The task is to find the strain along [001] under uniaxial stress that brings the transverse strain of LaP (rock salt) to 0.198 %, within 0.020 %. Each run is a calculation with PBE+D3 in GPAW. Calculations are available only at the following settings: -1.5, -0.75, +0.75 and +1.5 %.

The first run, at -0.75 %, gives 0.096 %.

The current value is too low. We recall that a crystal that is stretched in one direction usually shrinks across it. This points to -1.5 % as the next setting, and the calculation gives 0.193 %.

This lies within the tolerance of the target, so the search ends.